## Finding a target Debye temperature among crystals that contain oxygen

This section describes a search among 11 crystals that contain oxygen for a Debye temperature of 492.24 K, allowing 10.00 K. Candidates are calculated one at a time with MACE-MPA-0 in MACE. As a starting point, earlier calculations supply the volume per atom of each candidate, summarised below.

```
candidate	structure	volume per atom (Å³)
ZnSiO3	C2/m	9.890
BaSrHfTiO6	Pmm2	13.770
Ba3ZrPb2O9	P4/mmm	16.108
MgNiO2	Fd-3m	9.672
K2TaBiO6	Fm-3m	14.344
MgSiO3	R32	8.928
Sr3Cu2O5	Immm	14.394
MnCrO4	P2_1/m	10.621
FeH2SeO5	C2/c	11.706
Y4PIO4	C2/m	18.706
NbGaO4	P2_1/c	10.318
```

The search is guided by a trend seen in earlier results for crystals that contain oxygen, namely that those with a larger volume per atom mostly have a lower Debye temperature.

Our first calculation is for MnCrO4, and the result is 532.22 K. To bring the value down, the next candidate is BaSrHfTiO6, with a larger volume per atom, namely 13.770 Å³. Its result is 490.79 K. This value lies within the tolerance of the target, so this crystal is the one we were looking for.